Finding the pressure that gives GaB3As2N2 (Pmm2) a chosen minimum direct gap

This search asks which pressure gives GaB3As2N2 (Pmm2) a minimum direct gap of 2.3 eV, with a tolerance of 0.1 eV. The answer comes from a series of calculations with PBE0@PBE in GPAW 26.7.0. Before these calculations, the crystal structures had already been relaxed with a different method, rVV10. Only 0, 2, 4 and 6 GPa are available as settings for the runs, and any answer must be chosen from among them.

The first run is made at 2 GPa and gives a value of 2.6 eV. This is too high, but from a single run we cannot yet tell which way to go, so we make a second run at 6 GPa. It gives 2.3 eV. That result is close enough to the target, 2.3 eV, and the search ends after two runs.